Goal of this workflow: a volume per atom of 25.988 Å³ (within 0.040 Å³) for Al2BiP (P3m1), reached by adjusting the biaxial strain in the (11-20) plane. Each run is a PBEsol calculation in the unnamed code. You can choose from 0, +0.8, +1.6 and +2.4 %. Other settings cannot be run.

At 0 %, the first calculation comes out at 25.701 Å³.

The current result is too low. It is known that stretching a crystal usually gives it more volume, so the search continues with +0.8 %. This gives 25.969 Å³.

This is within the tolerance of the target, so the search stops here.